For Cd2PbSe2S (P-3m1), the aim is to find the biaxial strain in the (0001) plane at which the minimum direct gap becomes 2.03 eV, within 0.02 eV. This was done with PBE0@PBE, using GPAW. Before these calculations, the structures had been relaxed with PBE. Keep in mind that we can run it at 0, +1.2, +2.4 and +3.6 %, and at no other setting.

The first run, at 0 %, gave 2.07 eV. Next comes +2.4 %, with a result of 1.87 eV. The reason for this choice is that the first run, at an end of the available settings, gave a value that was too high, which leaves only one side open. Between 0 % and +2.4 % the result passes the target, so +1.2 % was next. It came out at 1.97 eV. The two neighbouring settings 0 % and +1.2 % give results on either side of 2.03 eV, and neither is within the tolerance. The better of them is 0 %, with 2.07 eV. A straight line between the two results meets the target at about +0.5 %, which falls between the available settings.

Here are all the runs described above, in the order I made them.

| strain (%) | minimum direct gap (eV) |
|---|---|
| 0 | 2.07 |
| 2.4 | 1.87 |
| 1.2 | 1.97 |